### Finding the right change in volume per atom among point defects in crystals that contain osmium

We look for a change in volume per atom of -0.7 %, within 0.1 %, among 13 point defects in crystals that contain osmium. The change in volume per atom is calculated with PBEsol in VASP, one candidate at a time.

The table below lists the distance to the site's neighbours for every candidate, taken from earlier calculations.

```
candidate  crystal structure                                                               defect  mean distance to neighbours (Å)
LuOs2               P6_3/mmc                                                             8.33% Ta                           3.0717
TaAlOs2              Heusler                                           Ga-doped, cell of 32 atoms                           2.6846
Ba2CaOsO6              Fm-3m                                           Sr-doped, cell of 40 atoms                           2.9148
OsAs2                   Pnnm  Mn-doped, +0.5% biaxial strain in the (010) plane, cell of 24 atoms                           2.4250
Os2Si3                  Pbcn                                            P-doped, cell of 40 atoms                           2.6348
FeOsSb3As                 Pm                                                              8.33% P                           2.6363
ZrOsP                  P-62m                                                             11.1% Ta                           2.9468
CsOs2O6                Fd-3m                                           Ba-doped, cell of 36 atoms                           2.9452
Ba2LiOsO6              Fm-3m                                                              4.17% S                           2.2445
SrCaOsH6               F-43m                                           Re-doped, cell of 36 atoms                           1.7779
LaOs4As12               Im-3                                           Ag-doped, cell of 34 atoms                           2.5667
Os                       hcp                                           Al-doped, cell of 36 atoms                           2.7253
Mg2OsH6                Fm-3m                                           Li-doped, cell of 72 atoms                           2.3083
```

We can lean on earlier results for point defects in crystals that contain osmium. In those, crystals with a larger distance to the site's neighbours mostly had a smaller change in volume per atom. The choice follows this trend.

First up is Ba2LiOsO6 with 4.17% S, with a change in volume per atom of 3.2 %. The result is too high. We move to a larger distance to the site's neighbours and take LuOs2 with 8.33% Ta (3.0717 Å). It gives -0.7 %. It meets the target within the tolerance. We have found our crystal.